Which of these 10 crystals that contain niobium has an electronic permittivity of 4.80, within 0.20? We calculate the electronic permittivity for one candidate at a time, using PBEsol in Quantum ESPRESSO.

Each candidate's minimum direct gap is known from earlier calculations, as shown in this table:

\begin{tabular}{lrr}
\hline
candidate & structure & minimum direct gap (eV) \\
\hline
ScNbO4 & P2/c & 3.59 \\
LiNbF6 & R-3 & 5.44 \\
NbGaF6 & R-3 & 3.21 \\
CsNbO3 & P4mm & 2.62 \\
NbAg3Se4 & P-43m & 1.77 \\
NbCu3Te4 & P-43m & 1.34 \\
LiNbO3 & P4mm & 2.62 \\
CsNbF6 & R-3 & 5.66 \\
Ba2YNbO6 & Fm-3m & 3.04 \\
KNbO3 & P4mm & 2.43 \\
\hline
\end{tabular}

We can use a trend seen in earlier results for crystals that contain niobium. Those with a larger minimum direct gap mostly have a lower electronic permittivity, which tells us where to look.

For NbGaF6, the first one we try, the electronic permittivity is 2.24.

That is too low, so next we try a crystal with a smaller minimum direct gap: NbAg3Se4, whose minimum direct gap is 1.77 eV. It gives 6.10.

With a straight line through the last two results, the target should be at a minimum direct gap of about 2.25 eV. Nearest to that among the rest is KNbO3, at 2.43 eV, which gives 5.79.

We are above the target, which points to a larger minimum direct gap. The next candidate is Ba2YNbO6, with a minimum direct gap of 3.04 eV, and it gives 4.88.

We have found our crystal, so the search is finished.